# Adjusting share of Se replaced by Te to reach a chosen formation energy in W3MoSe4S4 (Pm)

The formation energy of W3MoSe4S4 (Pm) should come to −0.8239 eV/atom (tolerance 0.0200 eV/atom). The share of Se replaced by Te is varied, and each setting is calculated with rev-vdW-DF2 in CP2K 2026.2. The available settings are 0, 25, 50, 75 and 100 %, and no others can be run.

The first setting tried is 50 %, which gives −0.6486 eV/atom. Since the value is too high and the trend is unknown, a test run follows at 100 %: −0.4830 eV/atom. The result moved the wrong way. At 25 %, on the other side, it is −0.7201 eV/atom. Continuing past the last setting, 0 % is tried and yields −0.8117 eV/atom. Close enough to −0.8239 eV/atom. Stopped after four runs.